## Finding the biaxial strain in the (001) plane that gives W2Se3S (Pmn2_1) a specified mean nearest-neighbour distance

For W2Se3S (Pmn2_1), the biaxial strain in the (001) plane is sought at which the mean nearest-neighbour distance equals 2.462 Å within a tolerance of 0.001 Å. The calculations are done with PBE+D3(BJ) in GPAW. A run may be performed at each of the settings -2.25, -1.5, -0.75 and 0 %, but at no other setting.

The first run, at -2.25 %, gives 2.458 Å. It is known that stretching a crystal usually moves its atoms apart. As the value so far is too low, the next setting lies on the side this indicates, and the run at -0.75 % gives 2.466 Å. The straight line through the two most recent results meets the target at roughly -1.50 %. At -1.5 %, the nearest setting available, the result is 2.462 Å. This lies within the tolerance of the target value, and no further runs are needed.